We look for the pressure that gives AlRu (CsCl type) a Young's modulus of 268.77 GPa, to within 2.00 GPa. Each run is a PET-OMAD-S calculation in UPET 0.3.1. We may pick from 0, 3, 6 and 12 GPa. No other setting can be run.

The search begins at 0 GPa, with a result of 255.62 GPa.

At the end of the range, the first run gave a value that is too low. That leaves settings on one side only. Next is 3 GPa, which gives 268.03 GPa.

This is within the tolerance. The search ends.